For V12AlSn3 (Pmmm) we search for the biaxial strain in the (100) plane that gives a volume per atom of 15.224 Å³ within 0.030 Å³. Each run is a PET-OMat-S calculation in UPET 0.3.1. Calculations can be done at 0, +0.75, +1.5 and +2.25 %, and at no other setting.

The first run, at 0 %, gives 14.961 Å³. The value so far is too low. Since stretching a crystal usually gives it more volume, the next setting to try is +0.75 %, which gives 15.043 Å³. A linear estimate from the last two runs points to about +2.41 %. We run at the closest available setting, +2.25 %, and get 15.275 Å³. The target lies between the results at +0.75 % and +2.25 %, so the next run is at +1.5 %, between the two. It gives 15.149 Å³. The search ends without a match. The target of 15.224 Å³ lies between the results for +1.5 % and +2.25 %, which are neighbouring settings, but neither result is within the tolerance. The closer one is +2.25 %, with 15.275 Å³. A straight line between the two results reaches the target at about +1.95 %.

Below is the full list of runs, in the same order as they were made.

| strain (%) | volume per atom (Å³) |
|---|---|
| 0 | 14.961 |
| 0.75 | 15.043 |
| 2.25 | 15.275 |
| 1.5 | 15.149 |